**Screening crystals that contain zirconium for a given maximum zone-centre phonon frequency without LO shift**

Among 14 crystals that contain zirconium, we look for a maximum zone-centre phonon frequency without LO shift of 244 cm⁻¹, within 20 cm⁻¹. The maximum zone-centre phonon frequency without LO shift of each candidate is calculated in turn, with SevenNet-0+D3(BJ) in SevenNet 0.13.0.

Before starting, it helps to look at what is already known. The volume per atom of each candidate has been calculated before and is given below.

| candidate | volume per atom (Å³) |
|---|---|
| ZrSe2 (CdI2 type) | 24.238 |
| Ba2ZrTiO6 (Fm-3m) | 13.936 |
| ZrHfI8 (P2) | 38.299 |
| MgZr2O5 (Cmcm) | 13.684 |
| Y4Zr3HfO14 (R-3m) | 13.245 |
| Zr2HfSiO8 (Pmm2) | 10.662 |
| Zr2SiSnO8 (Cmm2) | 11.528 |
| Zr2HfSiO8 (C2/m) | 11.589 |
| ZrTiS4 (P-3m1) | 19.913 |
| ZrHfSn2S8 (Pm) | 21.836 |
| ZrHf2Se4S2 (Cm) | 23.224 |
| ZrTiSe2S2 (P3m1) | 20.947 |
| CaZrAl2O6 (R32) | 9.884 |
| ZrPtSe4 (P2/m) | 21.995 |

The search is guided by a trend seen in earlier results for crystals that contain zirconium, where a larger volume per atom mostly goes with a lower maximum zone-centre phonon frequency without LO shift. We begin with Ba2ZrTiO6, which gives 776 cm⁻¹. The result is above the target, so the next candidate should have a larger volume per atom. We take ZrSe2, whose volume per atom is 24.238 Å³, and get 246 cm⁻¹. This crystal is the one we were looking for, since its result lies within the tolerance of the target.